Which uniaxial strain along z brings GaAs (zinc blende) to the wanted energy above the undeformed crystal

To find the uniaxial strain along z at which the energy above the undeformed crystal of GaAs (zinc blende) comes to 0.8 meV/atom (within 0.2 meV/atom), I did a series of r2SCAN calculations with the unnamed code. The setup allows runs at +0.5, +1, +1.5, +2, +2.5 and +3 %, but not at any other setting.

Starting at +3 %, the calculation gave 7.3 meV/atom. With the current value too high, and given that the energy rises as the crystal is deformed further, the sensible next step was +2.5 %. It produced 5.1 meV/atom. Since the last step moved toward the target without reaching it, I continued to +1.5 % and got 1.8 meV/atom.

The step was in the right direction but too short, so the next run was at +0.5 %, giving 0.2 meV/atom. The results at +0.5 % and +1.5 % bracket the target, so +1 % came next. That gave 0.8 meV/atom. Since that falls inside the tolerance, no further runs were needed. In total it took five runs.

I have put every run mentioned above into the table below, listed in the order they were carried out.

```
strain (%)  energy above the undeformed crystal (meV/atom)
3                                                      7.3
2.5                                                    5.1
1.5                                                    1.8
0.5                                                    0.2
1                                                      0.8
```